**Screening crystals of space group C2/m for a specified volume per atom**

The search covers 11 crystals of space group C2/m, of which one with a volume per atom of 15.5 Å³, to within 0.2 Å³, is required. Each candidate is calculated individually with PBEsol in VASP 6.6.1.

The following table lists the candidates together with their known mean atomic mass.

<table>
<tr><th>candidate</th><th>mean atomic mass (u)</th></tr>
<tr><td>Fe5Co2</td><td>56.7</td></tr>
<tr><td>CoAgAu2</td><td>140.2</td></tr>
<tr><td>Ni2Ir3</td><td>138.8</td></tr>
<tr><td>BaEuNi4P4</td><td>64.8</td></tr>
<tr><td>Sn4Te2SeS</td><td>105.1</td></tr>
<tr><td>Li2CdSiO4</td><td>27.3</td></tr>
<tr><td>Ba2LaAg5O6</td><td>74.9</td></tr>
<tr><td>Zr4Cr3N7</td><td>44.2</td></tr>
<tr><td>TaNbMo2</td><td>116.4</td></tr>
<tr><td>Ta6O</td><td>157.4</td></tr>
<tr><td>Ti2NbVO8</td><td>30.6</td></tr>
</table>

Previous results for crystals of space group C2/m indicate that the volume per atom is mostly larger where the mean atomic mass is higher. This relation informs the selection. For Ni2Ir3, the first candidate, the calculation yields 12.7 Å³. Being too low, this value points to a crystal with a higher mean atomic mass. Ta6O, with 157.4 u, is calculated next and gives 16.0 Å³. A linear estimate from the last two results suggests a mean atomic mass of roughly 154.6 u. Among the candidates left, CoAgAu2 (140.2 u) is nearest, and its calculation yields 15.5 Å³. The result matches the target of 15.5 Å³, so this crystal is the one sought.